### Tuning the volume per atom of AlGa (C2/m) by biaxial strain in the (001) plane

At which biaxial strain in the (001) plane does the volume per atom of AlGa (C2/m) reach 17.16 Å³, within 0.03 Å³? Calculations with PBEsol in GPAW 26.7.0 answer this. Calculations can be done at 0, +1, +2 and +3 % and at no other setting.

Starting at 0 %, the result is 16.94 Å³.

It is known that stretching a crystal usually gives it more volume. With the current value too low, the search continues at +1 %, which yields 17.17 Å³.

The result lies close enough to 17.16 Å³, so the search stops after two runs.

By interpolation between the runs, exactly 17.16 Å³ corresponds to about +0.96 %.